Calculations with PBE+D2 in Quantum ESPRESSO 7.5 are used to find, among 16 crystals that contain oxygen, one with a band gap of 3.6 eV within 0.2 eV. Each calculation treats a single candidate. The crystal structures had previously been relaxed with PBE. The table below gives the known mean atomic mass of every candidate.

```json
[
  {"candidate": "CdCu2O3", "structure": "Cm", "mean atomic mass (u)": 47.9},
  {"candidate": "Mg2Zn5O7", "structure": "R3m", "mean atomic mass (u)": 34.8},
  {"candidate": "Zn2CdO3", "structure": "Cm", "mean atomic mass (u)": 48.5},
  {"candidate": "KLiNb2O6", "structure": "R3", "mean atomic mass (u)": 32.8},
  {"candidate": "ZrSiO4", "structure": "P2/c", "mean atomic mass (u)": 30.6},
  {"candidate": "Zn3AlInO6", "structure": "R3m", "mean atomic mass (u)": 39.4},
  {"candidate": "Mg4ZnO5", "structure": "I4/mmm", "mean atomic mass (u)": 24.3},
  {"candidate": "ScAlMgO4", "structure": "R3m", "mean atomic mass (u)": 22.9},
  {"candidate": "In2Ge2O7", "structure": "C2/m", "mean atomic mass (u)": 44.3},
  {"candidate": "ZnCd4O5", "structure": "I4/mmm", "mean atomic mass (u)": 59.5},
  {"candidate": "ScAlO3", "structure": "R3", "mean atomic mass (u)": 24.0},
  {"candidate": "NaCu7O4", "structure": "C2/m", "mean atomic mass (u)": 44.3},
  {"candidate": "SiO2", "structure": "rutile", "mean atomic mass (u)": 20.0},
  {"candidate": "SiO2", "structure": "P6_222", "mean atomic mass (u)": 20.0},
  {"candidate": "Sc3GaO6", "structure": "R3", "mean atomic mass (u)": 30.1},
  {"candidate": "ZrTiO4", "structure": "I-4m2", "mean atomic mass (u)": 33.8}
]
```

For crystals that contain oxygen, previous calculations indicate that the band gap is mostly smaller where the mean atomic mass is higher. The candidates are selected on this basis.

The first candidate is Sc3GaO6, whose band gap comes out as 4.3 eV. Too high a result calls for a higher mean atomic mass. The candidate Mg2Zn5O7, at 34.8 u, gives 1.1 eV. A straight line through the last two results places the target at a mean atomic mass of about 31.1 u. Of the remaining candidates, ZrSiO4 comes nearest (30.6 u), and it gives 3.5 eV. The crystal thus meets the target of 3.6 eV, and no further candidate is examined.